At which shear strain between [110] and [001] does TiCu (P4/nmm) have a mean nearest-neighbour distance of 2.540 Å, within 0.002 Å? We answer this question with SOGGA calculations in VASP 6.6.1. Only the settings 0, +0.75, +1.5 and +2.25 % are open to us for calculations.

We start at 0 % and obtain 2.559 Å.

I start at one end of the range, and the result is too high. This leaves settings on one side only. With +1.5 %, the value becomes 2.539 Å.

The result falls within the tolerance, so no further run is needed.

Interpolation between the runs places the exact value of 2.540 Å at about +1.425 %.